Search for the biaxial strain in the (110) plane that gives IrMo3 (Pm-3n) a target density

The question is at which biaxial strain in the (110) plane the density of IrMo3 (Pm-3n) reaches 13.31 g/cm³, within 0.02 g/cm³. Calculations with PBEsol in VASP answer it. Runs are possible only at the following settings: -1.5, -0.75, 0, +0.75 and +1.5 %.

At 0 %, the first run gives 13.20 g/cm³.

The current value is too low. It is known that stretching a crystal usually lowers its density. The next setting is chosen on that basis. The run uses -0.75 %. It gives 13.30 g/cm³.

The setting -0.75 % gives 13.30 g/cm³. The target is met after two runs.